Finding the biaxial strain in its plane that gives MoSeS (single layer) a chosen band gap

The task is to find the biaxial strain in its plane at which the band gap of MoSeS (single layer) reaches 1.387 eV, within 0.040 eV. We answer this with HSE06@PBE calculations in GPAW. The crystal structures were relaxed beforehand with PBEsol, a different method from the one used for these values. In this workflow the setting can take the values 0, +1.2, +2.4 and +4.8 % and nothing in between.

Our first setting is 0 %. The result is 2.268 eV. With the first result too high and the first setting already at the edge of the range, there is only one direction left to search. Running +1.2 % next gives 2.110 eV.

The last step went the right way but not far enough, so the next run is at +4.8 %, further on. It gives 1.372 eV. This meets the target within the tolerance, and the search is complete after three runs. If one interpolates between the runs, 1.387 eV itself falls at about +4.73 %.